Mean nearest-neighbour distance of AlGaIn2O6 (P-6m2) as a function of biaxial strain in the (0001) plane: locating a target value

The aim is to find the biaxial strain in the (0001) plane at which the mean nearest-neighbour distance of AlGaIn2O6 (P-6m2) reaches 1.930 Å, to within 0.001 Å. This is answered with LDA calculations in GPAW 26.7.0. Only the settings -4.5, -3, -1.5 and 0 % are available for these runs.

At 0 %, the starting point, the result is 1.953 Å. It is known that stretching a crystal usually moves its atoms apart. With the present value too high, the search therefore moves to −3 %, which returns 1.939 Å. On a linear estimate from the two most recent runs, the target lies near −4.9 %. A run at −4.5 %, the nearest available setting, gives 1.930 Å. The target is reached to within tolerance, and the search ends.